This entry follows a search through 9 crystals of four elements for a maximum zone-centre phonon frequency without LO shift of 720 cm⁻¹, within 30 cm⁻¹. Each candidate is calculated in turn with MACE-MPA-0, using MACE. Earlier calculations have already provided the mean nearest-neighbour distance for all candidates. They are:

| candidate | structure | mean nearest-neighbour distance (Å) |
|---|---|---|
| TiCu2PbO4 | I-4m2 | 2.10 |
| NaLaPb2O6 | I-42m | 2.26 |
| TaAlN2O | Fmmm | 2.00 |
| Si3Ge3SnC | Cm | 2.15 |
| Ti2Ni2SiGe | Pmn2_1 | 2.43 |
| CoCu2Ag3Sn2 | R3m | 2.74 |
| CuBC4N4 | P-43m | 1.28 |
| Cs2InAuI6 | P4/mmm | 3.20 |
| ZrHfZn2O6 | P4/mmm | 2.16 |

In earlier results for crystals of four elements, the ones with a larger mean nearest-neighbour distance have mostly had a lower maximum zone-centre phonon frequency without LO shift. We use this to pick the next candidate.

The search begins with CoCu2Ag3Sn2, at 168 cm⁻¹. That is too low, so next comes a crystal with a smaller mean nearest-neighbour distance: NaLaPb2O6, at 2.26 Å. It gives 635 cm⁻¹. The last two results, joined by a straight line, point to a mean nearest-neighbour distance near 2.17 Å. Of the remaining crystals, ZrHfZn2O6 fits best (2.16 Å). Its result is 776 cm⁻¹. No match this time. For the target (720 cm⁻¹), the results and the selection rule point to a mean nearest-neighbour distance somewhere between 2.16 Å and 2.26 Å, and none of the candidates left to try lies there. Closest so far: ZrHfZn2O6, with 776 cm⁻¹.